The task: find the biaxial strain in the (001) plane at which BaSe (rock salt) has a minimum direct gap of 2.014 eV, to within 0.003 eV. Each run is a PBEsol calculation in Quantum ESPRESSO. Keep in mind that runs can be done at -1.5, -0.75, 0, +0.75 and +1.5 % and nowhere in between.

The first run, at 0 %, gives 2.004 eV. We are too low, and a single run says nothing about the direction. So we also run at -0.75 %, which gives 1.962 eV. The value moved the wrong way. On the other side, at +0.75 %, it is 2.013 eV. The result is within the tolerance, so no more runs are needed. The search took three runs.